Calculations with PBE, run in VASP 6.6.1, are used to find the pressure at which TiTaSiC (R3m) has a lattice parameter c of 19.7902 Å to within 0.0090 Å. Only the following settings can be calculated: 0, 1.5, 3, 4.5 and 6 GPa.

A first run at 3 GPa yields 19.8588 Å. 6 GPa is chosen next because the value is too high and pressure usually shortens the lattice parameters. It gives 19.7689 Å. The target lies between the results at 3 GPa and 6 GPa, so the next run is at 4.5 GPa, between them. It gives 19.8131 Å. The search ends without a match. The target of 19.7902 Å falls between the results for neighbouring settings 4.5 GPa and 6 GPa, yet both miss the tolerance. 6 GPa comes closest, with 19.7689 Å, and linear interpolation puts the target near 5.3 GPa.